My aim was to find the biaxial strain in the (100) plane for which the density of BiSbSe3 (Cc) comes to 6.27 g/cm³ with an accuracy of 0.01 g/cm³. I did this with PBE in VASP. Runs were possible only at -2, -1, 0, +1 and +2 %, so I had to choose from these values.

My first run, at 0 %, gave 6.18 g/cm³. The value so far was too low. Since stretching a crystal usually lowers its density, I moved to −2 %, which gave 6.30 g/cm³. Since the results at −2 % and 0 % were on either side of the target, my next run was at −1 %, in between. The result was 6.25 g/cm³. So the search ended here. The settings −2 % and −1 % are next to each other, and their results bracket 6.27 g/cm³ without either being close enough. I report −1 % as the closest, with 6.25 g/cm³. Drawing a straight line between the two results, I estimate that the target would be reached at about −1.4 %.